Among 12 crystals of space group P-4m2, we search for one whose maximum zone-centre phonon frequency without LO shift is 452.8 cm⁻¹ within 20.0 cm⁻¹. The candidates are calculated one by one with LDA, using SIESTA 5.4.2. We start from the known mean atomic mass of each candidate, listed here.

| candidate | mean atomic mass (u) |
|---|---|
| Sn2NCl | 71.72 |
| Pd2NCl | 65.57 |
| HgZnTe2 | 130.29 |
| AlSbAs2 | 74.65 |
| GaInAs2 | 83.60 |
| In3CuP2Te2 | 90.64 |
| ZnCdTe2 | 108.25 |
| GeSnPb2 | 151.44 |
| MgZnTe2 | 86.22 |
| GaInP2 | 61.62 |
| CdCuO2 | 51.99 |
| GaInN2 | 53.14 |

In crystals of space group P-4m2, as earlier results show, the maximum zone-centre phonon frequency without LO shift mostly decreases as the mean atomic mass becomes higher. This served as our guide in the search. The search begins with AlSbAs2. Its maximum zone-centre phonon frequency without LO shift is 324.8 cm⁻¹. Too low, so we move to a lower mean atomic mass. The candidate GaInN2 has 53.14 u and gives 622.3 cm⁻¹. The next candidate is chosen with a straight line through the last two results, which meets the target at a mean atomic mass of about 65.40 u. This is closest to Pd2NCl (65.57 u), which gives 741.4 cm⁻¹. Against expectation, Pd2NCl took us further from the target. The mean atomic mass is clearly not the only factor, so we keep searching. Since the value is too high, the next choice is Sn2NCl, with a higher mean atomic mass of 71.72 u. Its result is 449.2 cm⁻¹. This is within the tolerance of the target value, so this crystal is the one we wanted and no further candidates need to be checked.